**Strain along [100] under uniaxial stress needed for TaRu (P4/mmm) to reach a target Fermi velocity**

For TaRu (P4/mmm), the strain along [100] under uniaxial stress was sought at which the Fermi velocity equalled 4.55 ×10⁵ m/s to within 0.02 ×10⁵ m/s. All runs used PBE in FLEUR. The available runs covered 0, +1.2, +2.4 and +3.6 %, and nothing in between or beyond.

A first calculation at 0 % returned 4.79 ×10⁵ m/s. Since the first run was already at the limit of the range and gave too high a value, the remaining settings all lay in one direction. +1.2 % was selected next. Result: 4.68 ×10⁵ m/s. A linear estimate from the last two results put the target at about +2.6 %. The run was made at +2.4 %, the closest setting, and gave 4.55 ×10⁵ m/s. The result met the target of 4.55 ×10⁵ m/s within the tolerance, so no further runs were made.